Among 10 crystals with the wurtzite structure, the search looks for a lattice parameter a of 3.568 Å, within 0.060 Å. Each candidate is calculated in turn with r2SCAN in VASP.

Already available for all candidates is the mean atomic mass:

| candidate | mean atomic mass (u) |
|---|---|
| BeO | 13 |
| PtSi | 112 |
| TaN | 97 |
| NbN | 53 |
| HgSe | 140 |
| VN | 32 |
| LiI | 67 |
| InBi | 162 |
| GeC | 42 |
| SnC | 65 |

Earlier results for crystals with the wurtzite structure show that those with a higher mean atomic mass mostly have a larger lattice parameter a. This guides the choice here.

The first candidate is TaN. Its lattice parameter a comes out at 3.138 Å.

To bring the value up, HgSe follows, whose mean atomic mass of 140 u is higher. Result: 4.378 Å.

The last two results, on a straight line, call for a mean atomic mass near 112 u. PtSi comes closest with 112 u and gives 3.611 Å.

With this result the search is complete: this crystal meets 3.568 Å.